The question was at which pressure the Fermi velocity of CoPtW2 (Pmm2) reaches 4.49 ×10⁵ m/s, within 0.01 ×10⁵ m/s. It was answered by calculations with WC in Elk. All structures used here had first been relaxed with r2SCAN. No runs can be made at settings other than 0, 2, 4 and 8 GPa.

The first run, at 0 GPa, gave 4.44 ×10⁵ m/s. Since the first run already used an extreme setting and its value came out too low, the search could only continue in one direction. The next run was made at 2 GPa, which gave 4.49 ×10⁵ m/s. With this result the target of 4.49 ×10⁵ m/s is reached within the tolerance, and the search was ended after two runs.